This search finds the pressure for which CdS (wurtzite) reaches a minimum direct gap of 1.145 eV, with a tolerance of 0.006 eV. Runs use PBEsol in VASP. The answer must come from runs at 0, 1, 2, 3 and 4 GPa, since these are the only settings that can be computed.

The search begins at 3 GPa, with a result of 1.178 eV.

This is too high, and one run does not show which direction lowers it. A second run at 2 GPa gives 1.149 eV. The result lies within the tolerance, and no further runs are needed.